**Finding the biaxial strain in the (0001) plane that gives W4SeS7 (R3m) the wanted mean nearest-neighbour distance**

At which biaxial strain in the (0001) plane does the mean nearest-neighbour distance of W4SeS7 (R3m) reach 2.404 Å, within 0.001 Å? We answer this with LDA calculations in VASP. The workflow accepts only -1, -0.5, 0, +0.5 and +1 % as settings, so the answer has to come from this list.

Starting at 0 %, we obtain 2.401 Å. The current value is too low. Physics tells us that stretching a crystal usually moves its atoms apart. On that basis we pick +1 % next and get 2.407 Å.

Fitting a straight line to the last two runs puts the target near +0.50 %. We take +0.5 %, the closest setting, which yields 2.404 Å. That is within the tolerance, so no further runs are needed.